## Candidates for a target band gap among crystals of three elements

Which of 10 crystals of three elements has a band gap of 6.2 eV within 0.2 eV? Candidates are calculated one at a time with PBE0@PBE in GPAW. The crystal structures were relaxed beforehand with a different method, PBEsol.

For guidance, the already known mean atomic mass of the candidates is tabulated below.

| candidate | structure | mean atomic mass (u) |
|---|---|---|
| NaSbF6 | Fm-3m | 32.3 |
| Ta2Pt3Se8 | Pbam | 121.5 |
| GaBO3 | R-3c | 25.7 |
| InAlN2 | R-3m | 42.5 |
| AgGaS2 | P-4m2 | 60.4 |
| CdSe4S | Pmn2_1 | 76.7 |
| Al5GaP6 | Cm | 32.5 |
| HfGe3O8 | Immm | 43.7 |
| SrZrO3 | Imma | 45.4 |
| HfSnO4 | I4_1/a | 60.2 |

For crystals of three elements, earlier results show that those with a higher mean atomic mass mostly have a smaller band gap. The next candidate is chosen on this basis.

First run: HfSnO4, giving 5.5 eV. To raise the value, a crystal with a lower mean atomic mass is taken: SrZrO3, at 45.4 u. Its result is 6.3 eV. This crystal satisfies the requirement, so no further candidates are checked. Total: two runs.